We seek a crystal with a volume per atom of 17.356 Å³, within 0.200 Å³, among 10 crystals that contain tungsten. Each candidate is calculated in turn with r2SCAN, using VASP. The table below lists the candidates together with their mean atomic mass, which is already known.

```
candidate         mean atomic mass (u)
Ba2MnWO6 (Fm-3m)                 60.94
WMo2 (C2/m)                     125.25
Zr2PdWSi4 (Pm)                   73.13
WMo3C4 (Pmm2)                    64.97
TaW (P3m1)                      182.39
WB4 (Immm)                       45.42
W2GeC (R-3m)                    113.08
HfWO5 (C2)                       63.19
HfTa2W2C5 (C2/m)                 96.81
RuWO4 (I4_1md)                   58.15
```

The choice among candidates rests on a trend seen earlier for crystals that contain tungsten. There, a larger volume per atom mostly accompanies a higher mean atomic mass.

The calculation begins with WB4 and yields 8.550 Å³. The target lies above this value. The next crystal should have a higher mean atomic mass, and TaW, at 182.39 u, is chosen. Its result is 17.452 Å³. This is the crystal that was looked for. No further candidate needs to be examined.